# A crystal with a chosen minimum direct gap among crystals that contain fluorine

Candidates from a set of 9 crystals that contain fluorine are calculated one at a time with PBEsol+D3(BJ) in GPAW, until one shows a minimum direct gap of 3.338 eV within 0.200 eV. Before these calculations, the crystal structures are relaxed with r2SCAN. The table collects the mean atomic mass of the candidates, which we know before starting.

| candidate | structure | mean atomic mass (u) |
|---|---|---|
| Sr2Cu2SeSF2 | P4mm | 56.42 |
| NaMgF3 | Pnma | 20.86 |
| KIF4 | I4/mcm | 40.33 |
| Ag5Cl4F | I4/mmm | 70.01 |
| Rb2SiF6 | Fm-3m | 34.78 |
| Au5Cl4F | I4/mmm | 114.56 |
| RbCdCO3F | P-6m2 | 39.55 |
| CsKF2 | P4/mmm | 52.50 |
| Sr2Au2SeSF2 | P4mm | 89.78 |

Earlier results for crystals that contain fluorine show that those with a higher mean atomic mass mostly have a smaller minimum direct gap, and this trend guides the choice among the candidates.

Starting with Sr2Au2SeSF2, we find a minimum direct gap of 0.301 eV.

To bring the value up, we select CsKF2, whose mean atomic mass of 52.50 u is lower, and obtain 5.121 eV.

A linear estimate from the last two points suggests a mean atomic mass near 66.29 u. The closest remaining candidate is Ag5Cl4F, at 70.01 u, giving 1.086 eV.

The straight line through the last two results meets the target at a mean atomic mass of about 60.24 u, so Sr2Cu2SeSF2, with 56.42 u, comes next. It gives 1.311 eV.

Search terminated without result. From the results so far and the search rule, the sought crystal should have a mean atomic mass between 52.50 u and 56.42 u. None of the untried candidates falls in this interval. Closest value obtained: 5.121 eV, for CsKF2.